Searching films with (001) faces that contain silicon for a crystal with a given ionisation energy

We calculate the ionisation energy of 11 films with (001) faces that contain silicon one by one with PBEsol in the unnamed code until one reaches 4.296 eV within 0.100 eV. Earlier calculations provide the band gap of each candidate, listed below.

```
candidate          crystal structure                     film  band gap (eV)
SiO2(001)                   P4_12_12                   15.8 Å            3.8
Zr5Si5Se4O16(001)                  –  13 Å, Se at the surface            0.4
TiSiO4(001)                     P2_1                    4.8 Å            1.0
KAgSiO3(001)                    C2/c                   10.0 Å            2.1
Si(001)                         Cmcm         19.0 Å, H-capped            0.4
Sr3SiO(001)                     Pnma                   10.6 Å            0.2
SiGe(001)                       C2/c          9.6 Å, H-capped            0.3
ZrSiO4(001)                   I4_1/a                   10.5 Å            4.1
Al2Ga2SiO8(001)                 C2/m                   22.4 Å            1.8
SiGeN2O(001)                    P2_1                   14.4 Å            2.8
Zr5Si5S4O16(001)                   –   13 Å, S at the surface            1.3
```

The choice follows a trend from earlier results for films with (001) faces that contain silicon: where the band gap is larger, the ionisation energy is mostly higher.

1. First we calculate ZrSiO4(001) and obtain 7.418 eV.
2. The result is too high, so we move to a crystal with a smaller band gap: Al2Ga2SiO8(001), with 1.8 eV. It gives 6.612 eV.
3. We are above the target and move to a smaller band gap: Sr3SiO(001), at 0.2 eV, yields 1.884 eV.
4. By linear estimate from the last two results, the target lies near a band gap of 1.0 eV. The closest remaining candidate, TiSiO4(001) at 1.0 eV, gives 6.278 eV.
5. The last value lies above the target, so the next candidate needs a smaller band gap. We choose SiGe(001) (0.3 eV), which gives 4.280 eV.

With this result the crystal matches 4.296 eV, and the search stops after five runs.